For SiC (zinc blende), we seek the share of Si replaced by Ge giving a linear thermal expansion coefficient at 300 K of 2.44 ×10⁻⁶/K, with a tolerance of 0.05 ×10⁻⁶/K, from r2SCAN calculations carried out in VASP. Calculations are available only at 0, 25, 50, 75 and 100 %.

A first run at 50 % returns 2.84 ×10⁻⁶/K. This is above the target, and a single run does not show which way to move, so a second run is made at 75 %. It gives 3.12 ×10⁻⁶/K. A straight line through the two most recent points meets the target near 14 %. The run at 25 %, the nearest possible setting, yields 2.58 ×10⁻⁶/K. The last step went the right way, yet not far enough. A further run at 0 % gives 2.34 ×10⁻⁶/K. The target of 2.44 ×10⁻⁶/K lies between the results for 0 % and 25 %, which are neighbouring settings, but neither is within the tolerance. The closer one is 0 %, with 2.34 ×10⁻⁶/K. Linear interpolation between the two reaches the target at about 10 %.